The task is to find the strain along [0001] under uniaxial stress at which ZnHgSeS (R3m) has a volume per atom of 23.633 Å³, to within 0.010 Å³. Calculations with PBEsol, run in VASP 6.6.1, are used for this. Only the settings -3.6, -2.4, -1.2 and 0 % can be computed.

The first run, at 0 %, gives 23.804 Å³. The current value is too high, and stretching a crystal usually gives it more volume. Accordingly, -1.2 % is chosen next. It gives 23.719 Å³. From a linear estimate based on the last two runs, the target should be reached at roughly -2.4 %. The nearest available setting is -2.4 %, so the next run is made there. It gives 23.638 Å³. The target is reached at -2.4 %, with 23.638 Å³, after three runs in total.